Searching crystals of three elements for a target density

Which of 10 crystals of three elements has a density of 4.99 g/cm³, within 0.20 g/cm³? The density is calculated for one candidate at a time, with rev-vdW-DF2 in VASP. Candidates and their known mean atomic mass:

| candidate | structure | mean atomic mass (u) |
|---|---|---|
| MnSnN2 | P3m1 | 50.4 |
| GeSn3C2 | Imm2 | 75.5 |
| Sc3B5N8 | Pmm2 | 18.8 |
| ZnPb2Se3 | I4/mmm | 119.4 |
| FeC5O5 | C2/c | 17.8 |
| FeNi2Br6 | C2/m | 72.5 |
| ScTlSe2 | R-3m | 101.8 |
| GeSn5O6 | P4mm | 63.5 |
| HfTeS | P3m1 | 112.7 |
| MgGeO3 | R-3 | 29.0 |

Guide for this search: among crystals of three elements, those with a higher mean atomic mass mostly have a higher density. This comes from earlier results. HfTeS is calculated first. It gives 7.20 g/cm³. That is too high. Next comes a crystal with a lower mean atomic mass: GeSn5O6, at 63.5 u. It gives 6.09 g/cm³. Too high. So the next pick has a lower mean atomic mass. MnSnN2, with 50.4 u, gives 5.69 g/cm³. Drawing a straight line through the last two results gives a mean atomic mass of about 27.5 u. MgGeO3, at 29.0 u, is the nearest candidate left. Its result is 4.87 g/cm³. This is the crystal the search was for. The search ends.